For Ca3PbF8 (P4/mmm), the shear strain between [110] and [001] is sought at which the mean nearest-neighbour distance equals 2.362 Å within a tolerance of 0.002 Å. The mean nearest-neighbour distance is calculated with PET-MAD-S 1.6 using UPET. Calculations are available only at 0, +1.8, +3.6 and +5.4 %.

Initially, a run is made at 0 %. It returns 2.393 Å.
A value that is too high at the very edge of the range leaves only one direction open. Accordingly, +3.6 % is tried next, with a result of 2.371 Å.
The last two results, joined by a straight line, point to about +5.1 %. The nearest available setting is used, at +5.4 %, and gives 2.361 Å.
This lies within the tolerance, and no further runs are required.